Here we search for the pressure at which the mean nearest-neighbour distance of TiMo (R-3m) equals 2.687 Å to within 0.001 Å, using PBE in CP2K 2026.2. Calculations are only available at the following settings: 0, 1.5, 3 and 6 GPa.

The starting point is 0 GPa, with a result of 2.694 Å.

With the value too high at this point, the physics helps: pressure usually brings the atoms closer together. Following that, the next setting is 3 GPa, which gave 2.679 Å.

A straight line through the last two runs reaches the target at about 1.4 GPa. The nearest available setting is 1.5 GPa, which gives 2.686 Å.

We have our answer: 1.5 GPa, with a result of 2.686 Å. That took three runs.